We look for the biaxial strain in its plane that brings the electron affinity of NiO2 (single layer) to 6.794 eV within 0.007 eV, using HSE06 in VASP 6.6.1. The structures come from a prior relaxation with PBEsol. The set of possible settings consists of -1.5, 0, +1.5 and +3 % and nothing in between.

We start at 0 % and obtain 6.745 eV. The value is too low. A single run cannot show the direction, so a second run at -1.5 % follows and gives 6.704 eV.

Through the last two results, a straight line hits the target near +1.8 %. At +1.5 %, the nearest setting we can use, we get 6.796 eV. That is close enough to the target 6.794 eV, and the search ends. It takes three runs in total.